Calculations with r2SCAN in GPAW 26.7.0 are used to locate the strain along [11-20] under uniaxial stress at which Ru (hcp) has a uniaxial stress of 7.3 GPa, within 0.8 GPa. Calculations are available only at -1.5, -0.75, +0.75 and +1.5 %.

The initial run is made at -1.5 % and gives -8.3 GPa. It is known that more stretching needs more tensile stress. Given a result that is too low, the search continued with +0.75 %, which gave 3.8 GPa. A linear estimate from the last two runs places the target near +1.40 %. The closest setting that can be used is +1.5 %, and it yields 7.3 GPa. The value falls within the tolerance, which ends the search after three runs.

The table that follows gives each run from the preceding description in chronological order.

```
strain (%)  uniaxial stress (GPa)
-1.5                         -8.3
0.75                          3.8
1.5                           7.3
```